The task is to find out at which pressure the minimum direct gap of CdHgPBr (Pmm2) equals 1.53 eV, within 0.03 eV, using calculations with r2SCAN in Quantum ESPRESSO 7.5. A different method, PBEsol, was used earlier to relax the crystal structures. The available settings are 0, 2, 4, 6 and 8 GPa, and runs can only be done at these values.

Our first run is at 0 GPa. It gives 1.37 eV. Here is what we know so far: the first run used the end of the range, and its value is too low. The remaining settings all lie on one side of it. Trying 2 GPa next, we get 1.45 eV. If we draw a straight line through the last two results, it hits the target at about 4.0 GPa. We run the nearest available setting, 4 GPa, and get 1.55 eV. We have hit the target of 1.53 eV closely enough, so no more runs are needed. In total the search took three runs.